# Finding which of the crystals that contain germanium reach a wanted band gap

The aim is to find which of 12 crystals that contain germanium has a band gap of 4.1 eV, within 0.2 eV. The band gap is calculated for one candidate at a time, with HSE06 in VASP 6.6.1. The crystal structures had been relaxed with r2SCAN before these calculations.

The following table lists the mean atomic mass, which is known for every candidate.

```json
[
  {"candidate": "GeSnO4", "structure": "Pnc2", "mean atomic mass (u)": 42.6},
  {"candidate": "Zr2GeSnO8", "structure": "I-4", "mean atomic mass (u)": 41.8},
  {"candidate": "Mg2Ge2AsP3", "structure": "C2", "mean atomic mass (u)": 45.2},
  {"candidate": "CdGeAs2", "structure": "Aem2", "mean atomic mass (u)": 83.7},
  {"candidate": "SiGe2Sn", "structure": "Cm", "mean atomic mass (u)": 73.0},
  {"candidate": "SiGe", "structure": "I-4m2", "mean atomic mass (u)": 50.4},
  {"candidate": "MgGeSb2", "structure": "R-3m", "mean atomic mass (u)": 85.1},
  {"candidate": "KLaGeO4", "structure": "P4/nmm", "mean atomic mass (u)": 44.9},
  {"candidate": "ZnCdSiGeO6", "structure": "Pc", "mean atomic mass (u)": 37.4},
  {"candidate": "Si3Ge3SnC", "structure": "Cm", "mean atomic mass (u)": 54.1},
  {"candidate": "HfPdGe", "structure": "half-Heusler", "mean atomic mass (u)": 119.2},
  {"candidate": "Si7Ge", "structure": "P-43m", "mean atomic mass (u)": 33.7}
]
```

Earlier results for crystals that contain germanium point to a relation between mean atomic mass and band gap. A higher mean atomic mass mostly comes with a smaller band gap. The search is guided by this relation.

The first candidate is CdGeAs2. Its band gap comes out as 0.0 eV.

Being below the target, this calls for a candidate with a lower mean atomic mass. ZnCdSiGeO6, at 37.4 u, gives 4.1 eV.

The target was 4.1 eV, and this result lies within the tolerance. This crystal is therefore the one that was sought.